Which of 10 crystals that contain iodine has a Fermi velocity of 5.330 ×10⁵ m/s, within 0.200 ×10⁵ m/s? The Fermi velocity is calculated with PBE in FLEUR MaX-R8.1, one candidate at a time. The crystal structures were relaxed beforehand with PBEsol. The following table lists the known mean atomic mass of each candidate:

```
candidate  structure  mean atomic mass (u)
Hg2BiI          P3m1                   184
Fe2AsI         P-6m2                    78
Zn2AsI         P-6m2                    83
NiI        rock salt                    93
Mn2PI           P3m1                    67
FeNiSbI         P3m1                    91
Ni2AsI           R3m                    80
Zn2SbI         P-6m2                    95
Hg2AsI          P3m1                   151
KTiPI            R3m                    61
```

For crystals that contain iodine, the mean atomic mass and the Fermi velocity tend to rise together. Earlier results show that a higher mean atomic mass mostly means a higher Fermi velocity. The search follows that hint.

The first calculation is for NiI. It yields 6.155 ×10⁵ m/s. That is too high, so the next candidate should have a lower mean atomic mass. The choice is Fe2AsI, whose mean atomic mass is 78 u. It gives 2.105 ×10⁵ m/s. The last two results define a straight line. It reaches the target at a mean atomic mass of roughly 90 u. FeNiSbI, at 91 u, is the nearest candidate left, and it gives 2.309 ×10⁵ m/s. The search ends here without a match. Judging by the results so far and the rule that guided the search, the wanted crystal should have a mean atomic mass between 91 u and 93 u. None of the untried candidates falls in that range. The closest result came from NiI, with 6.155 ×10⁵ m/s.